The search runs over 15 crystals that contain niobium. The target mean nearest-neighbour distance is 2.7209 Å, within 0.0300 Å. One candidate at a time gets an LDA calculation in Quantum ESPRESSO. Before any run, we have the mean atomic mass of each candidate. It is listed below.

<table>
<tr><th>candidate</th><th>structure</th><th>mean atomic mass (u)</th></tr>
<tr><td>HfNbCN</td><td>R3m</td><td>74.4</td></tr>
<tr><td>NaZrNbPbO6</td><td>F-43m</td><td>51.0</td></tr>
<tr><td>NbCoSb</td><td>half-Heusler</td><td>91.2</td></tr>
<tr><td>TiNbSe</td><td>P4/nmm</td><td>73.2</td></tr>
<tr><td>NbPd3</td><td>I4/mmm</td><td>103.0</td></tr>
<tr><td>Ti2Nb2CN3</td><td>I4/mmm</td><td>41.9</td></tr>
<tr><td>NbFeAs</td><td>half-Heusler</td><td>74.6</td></tr>
<tr><td>KNbO3</td><td>P4mm</td><td>36.0</td></tr>
<tr><td>YNbO4</td><td>C2/c</td><td>41.0</td></tr>
<tr><td>Li2TaNbO6</td><td>R-3</td><td>38.4</td></tr>
<tr><td>Na2NbSbO6</td><td>Fm-3m</td><td>35.7</td></tr>
<tr><td>NaLiTaNbO6</td><td>R3</td><td>40.0</td></tr>
<tr><td>NbP</td><td>rock salt</td><td>61.9</td></tr>
<tr><td>Nb3AlCu2</td><td>P4/mmm</td><td>72.1</td></tr>
<tr><td>NbWCN</td><td>P4/mmm</td><td>75.7</td></tr>
</table>

Earlier results for crystals that contain niobium show a trend. Those with a higher mean atomic mass mostly have a larger mean nearest-neighbour distance. We use this to guide the choice. The first candidate is YNbO4. Its mean nearest-neighbour distance comes out at 1.9449 Å. That is too low. So we want a crystal whose mean atomic mass is higher. We take NbPd3, with a mean atomic mass of 103.0 u. It gives 2.7210 Å. That does it. NbPd3 gives 2.7210 Å, which counts as 2.7209 Å. We needed two runs.